Finding the share of In replaced by Al that gives InAs (zinc blende) a target Young's modulus

Using PBEsol in Quantum ESPRESSO, we looked for the share of In replaced by Al at which the Young's modulus of InAs (zinc blende) equals 68.60 GPa to within 2.00 GPa. Because runs can only be done at 0, 25, 50, 75 and 100 %, the question has to be settled at one of these settings.

At 25 %, the first calculation yields 75.41 GPa. The value is too high, and one run cannot show which direction helps, so we add a run at 50 %, giving 82.74 GPa.

A straight line through the last two runs reaches the target at about 2 %. The nearest available setting is 0 %, and it gives 67.97 GPa. This lies within the tolerance of the target, so the search ends here, after three runs.